Among 10 crystals of space group P2_1/m, one with a minimum direct gap of 1.694 eV, within 0.100 eV, is to be found. Candidates are calculated one by one with r2SCAN in GPAW 26.7.0.

Earlier calculations give the formation energy of each candidate, listed in the table below.

| candidate | formation energy (eV/atom) |
|---|---|
| HfTiSe4 | −1.282 |
| HfTiS4 | −1.566 |
| GeSn2N4 | 0.115 |
| BaTeO3 | −2.131 |
| SiGe3 | 0.026 |
| MgZnCdO3 | −1.852 |
| SnSO3 | −1.229 |
| Ge2SnN4 | 0.003 |
| ZrHfSe4 | −1.477 |
| HfTiO4 | −3.482 |

For crystals of space group P2_1/m, earlier results suggest that the minimum direct gap tends to be smaller when the formation energy is higher. We let this guide the search. The first candidate is HfTiSe4, and its minimum direct gap comes out as 0.618 eV. Since the value is too low, we look for a lower formation energy. BaTeO3, at −2.131 eV/atom, gives 3.169 eV. The linear estimate from the last two results is a formation energy of about −1.640 eV/atom. We take HfTiS4, whose formation energy of −1.566 eV/atom is nearest, and obtain 0.897 eV. A straight line through the last two results puts the target at a formation energy of about −1.764 eV/atom. Of the remaining crystals, MgZnCdO3 comes nearest (−1.852 eV/atom), and it gives 1.758 eV. We have found the crystal we were looking for, which ends the search.